**Strain along [0001] under uniaxial stress as a control on the volume per atom of FeSbO3 (R3m)**

The task is to find the strain along [0001] under uniaxial stress at which the volume per atom of FeSbO3 (R3m) reaches 13.68 Å³, within 0.02 Å³, using SevenNet-l3i5 calculations in SevenNet. The available settings were limited to -1.5, -0.75, 0, +0.75 and +1.5 %.

A first run is made at 0 % and gives 13.61 Å³. It is known that stretching a crystal usually gives it more volume. With the current value too low, this points to +1.5 %, and the result there is 13.78 Å³. The last two runs, joined by a straight line, point to about +0.62 %. The run is made at +0.75 %, the nearest available setting, with a result of 13.69 Å³. This is within the tolerance, and the search ends after three runs.